There are 9 crystals that contain silicon to choose from. The aim is a density of 2.56 g/cm³, within 0.09 g/cm³. Candidates are calculated one after the other with PBE+D3(BJ) in the unnamed code.

We already know the mean atomic mass of all candidates. It is listed below.

```
candidate     structure  mean atomic mass (u)
Mg2Si      antifluorite                  25.6
VSi2             P6_222                  35.7
TiSi               Pnma                  38.0
SiO2               Ibam                  20.0
NiSi2          fluorite                  38.3
ZnSiP2            I-42d                  38.9
Si3N4             Fd-3m                  20.0
TiSi2              Fddd                  34.7
ZrSiS        PbFCl type                  50.5
```

Earlier results suggest a rule that holds for crystals that contain silicon. Where the mean atomic mass is higher, the density is mostly higher as well. We follow this rule in choosing candidates. The first candidate is VSi2. Its density comes out as 4.84 g/cm³. The result lies above the target. We therefore turn to a crystal with a lower mean atomic mass: SiO2, at 20.0 u. Its value is 2.57 g/cm³. With this result the target is met. The search ends here.